## Setting the in-plane stress of Y4Zr3HfO14 (R-3m) through the biaxial strain in the (0001) plane

The in-plane stress of Y4Zr3HfO14 (R-3m) is to be brought to -5.12 GPa, within 1.00 GPa. The required biaxial strain in the (0001) plane is found by runs with r2SCAN, done in VASP 6.6.1. Available settings: -3, -1.5, +1.5 and +3 %. No other settings can be run.

The search is started at +1.5 %. The result is 4.64 GPa.

-1.5 % is chosen next. The reason is that the current value is too high and more stretching needs more tensile stress. The run at -1.5 % gives -5.21 GPa. The result is close enough to -5.12 GPa, and the search is complete.